Finding the pressure that gives ZrHf3O8 (Cmmm) a chosen minimum direct gap

At which pressure does the minimum direct gap of ZrHf3O8 (Cmmm) come to 4.080 eV, within 0.004 eV? We determine this with r2SCAN in VASP. The available settings are 0, 2.5, 5 and 7.5 GPa, and no others.

The search begins at 5 GPa, where the result is 4.056 eV. Since the result is too low and one run does not fix the direction, a second run follows at 0 GPa. It gives 4.000 eV. A linear estimate from the last two runs places the target near 7.1 GPa. We run at 7.5 GPa, the closest setting available, and obtain 4.083 eV. With this value inside the tolerance, no further run is needed.